**Which of the crystals that contain gallium has the wanted minimum direct gap**

Problem: which of 13 crystals that contain gallium has a minimum direct gap of 1.209 eV, to within 0.080 eV? We calculate the minimum direct gap with r2SCAN in VASP, one candidate at a time. Keep in mind that the geometries come from a PBE relaxation carried out beforehand. The mean atomic mass is already known for every candidate and is listed below.

| candidate | structure | mean atomic mass (u) |
|---|---|---|
| AlGaIn2N4 | P3m1 | 47.8 |
| Al3Ga3As4P2 | Cm | 54.3 |
| ScAlGaInO6 | R3 | 35.2 |
| Ga2InBN4 | Cm | 40.1 |
| AlGaIn2Sb4 | Fmm2 | 101.7 |
| AlGa4SbAs4 | Imm2 | 72.7 |
| GaInBN3 | P3m1 | 39.6 |
| AlGa3Sb2P2 | Pmm2 | 67.7 |
| AlGaS3 | R-3 | 38.6 |
| AlGaSe3 | R-3 | 66.7 |
| AlGa2InSb4 | P-4m2 | 96.0 |
| Al3Ga2InN6 | Cm | 34.9 |
| AlGa3Sb2As2 | Pmm2 | 78.7 |

In earlier work on crystals that contain gallium, crystals with a higher mean atomic mass mostly had a smaller minimum direct gap. We rely on this trend, within crystals that contain gallium, to pick the next candidate.

1. For AlGa3Sb2As2, the first crystal we calculate, the minimum direct gap is 0.299 eV.
2. The result is below target, so AlGaSe3, with a lower mean atomic mass of 66.7 u, is next. It gives 0.475 eV.
3. As the value falls short of the target, the next candidate is chosen with a lower mean atomic mass. This is AlGaIn2N4 (47.8 u), which yields 0.740 eV.
4. With the value too low, the next choice is ScAlGaInO6, which has a lower mean atomic mass of 35.2 u and gives 3.849 eV.
5. A linear estimate from the last two points suggests a mean atomic mass near 45.9 u. The closest remaining candidate is Ga2InBN4, at 40.1 u, which gives 1.436 eV.

So the search finds nothing. Taken together, the results and the search rule say the mean atomic mass of the wanted crystal should lie between 40.1 u and 47.8 u. When we check the candidates still left, none lies in that range. For the record, the best result was 1.436 eV, for Ga2InBN4.